Locating a desired defect formation energy among point defects in crystals that contain scandium

The aim was to identify which of 14 point defects in crystals that contain scandium had a defect formation energy of 5.89 eV within 0.40 eV. Candidates were calculated one after the other with MACE-MPA-0 in MACE. Prior calculations supplied the outward shift of the neighbours for the candidates, which is tabulated as follows.

```json
[
  {"candidate": "LuScTa2O8", "crystal structure": "P2", "defect": "Ta vacancy (site 1 of 2), cell of 23 atoms", "mean outward shift of neighbours (Å)": 0.26},
  {"candidate": "Sc2GaInN4", "crystal structure": "P3m1", "defect": "Ga-on-In antisite, cell of 32 atoms", "mean outward shift of neighbours (Å)": -0.17},
  {"candidate": "Sc2InN3", "crystal structure": "C2/m", "defect": "Sc vacancy (site 2 of 3), cell of 23 atoms", "mean outward shift of neighbours (Å)": 0.13},
  {"candidate": "Sc8Se", "crystal structure": "P-62m", "defect": "Sc vacancy (13-fold site), cell of 26 atoms", "mean outward shift of neighbours (Å)": 0.00},
  {"candidate": "ScAl2In3N6", "crystal structure": "P3m1", "defect": "N vacancy (next to 1 In and 3 Sc), cell of 35 atoms", "mean outward shift of neighbours (Å)": -0.08},
  {"candidate": "Sc3AlGa2N6", "crystal structure": "Cm", "defect": "Ga vacancy (site 2 of 2), cell of 35 atoms", "mean outward shift of neighbours (Å)": 0.23},
  {"candidate": "SrSc2ZrO6", "crystal structure": "Pmc2_1", "defect": "Sc vacancy, cell of 39 atoms", "mean outward shift of neighbours (Å)": 0.26},
  {"candidate": "ScAgS2", "crystal structure": "R3m", "defect": "S vacancy (4-fold site), cell of 27 atoms", "mean outward shift of neighbours (Å)": -0.31},
  {"candidate": "Sc2AlGaO6", "crystal structure": "R3", "defect": "Sc vacancy (site 2 of 2), cell of 39 atoms", "mean outward shift of neighbours (Å)": 0.16},
  {"candidate": "ScTaPb2O6", "crystal structure": "Amm2", "defect": "Pb vacancy, cell of 29 atoms", "mean outward shift of neighbours (Å)": 0.23},
  {"candidate": "ScTiH4", "crystal structure": "R-3m", "defect": "Ti vacancy, cell of 23 atoms", "mean outward shift of neighbours (Å)": 0.10},
  {"candidate": "ScRuP", "crystal structure": "P-62m", "defect": "P vacancy (next to 3 Ru and 6 Sc), cell of 26 atoms", "mean outward shift of neighbours (Å)": -0.02},
  {"candidate": "ScZr2CN2", "crystal structure": "P3m1", "defect": "C vacancy, cell of 23 atoms", "mean outward shift of neighbours (Å)": 0.08},
  {"candidate": "YSc2InN4", "crystal structure": "R3m", "defect": "Y vacancy, cell of 31 atoms", "mean outward shift of neighbours (Å)": 0.11}
]
```

For point defects in crystals that contain scandium, earlier results indicated that the defect formation energy was mostly higher when the outward shift of the neighbours was larger. The choice of candidates followed this trend. First, 6.87 eV was obtained for the Sc vacancy in Sc2InN3. To lower the result, we selected the Ti vacancy in ScTiH4, whose outward shift of the neighbours of 0.10 Å was smaller, and obtained 2.57 eV. The value lay below the target, and the search moved to a larger outward shift of the neighbours. The candidate the Y vacancy in YSc2InN4, with an outward shift of the neighbours of 0.11 Å, gave 5.82 eV. The result met the target of 5.89 eV within the tolerance, and this crystal was taken as the one sought.